## Looking among crystals that contain hafnium for a set formation energy

Which of 12 crystals that contain hafnium has a formation energy of −1.5099 eV/atom, to within 0.0500 eV/atom? The formation energy is calculated with HSE06 in the unnamed code, one candidate at a time.

Values of volume per atom for the candidates come from earlier calculations and are given below.

```
candidate   structure  volume per atom (Å³)
Ca3ZrHf2N6       C2/m                13.055
Hf3AlN           Cmcm                16.685
Hf5Te4           I4/m                24.046
HfNb5B4          P4/m                12.816
CaHfN2       I4_1/amd                12.876
HfMo2N           Cmmm                14.386
ZrHf3N4        P4/mmm                11.634
HfZnN2           P3m1                12.103
Hf2AlSi2         Immm                16.677
HfTaNbC3         Imm2                11.444
HfAu7Pt          Imm2                17.597
Hf3TaN4        P4/mmm                11.285
```

For crystals that contain hafnium, earlier results link a larger volume per atom with a higher formation energy in most cases. That trend steers the choice of candidate.

1. First candidate: HfNb5B4. It gives −0.7091 eV/atom.
2. Too high. The next candidate should have a smaller volume per atom, so HfTaNbC3 (11.444 Å³) is tried. It gives −0.8526 eV/atom.
3. Since the value is too high, Hf3TaN4 is chosen for its smaller volume per atom of 11.285 Å³. Its result is −1.5476 eV/atom.

This is the crystal in question, and the search ends.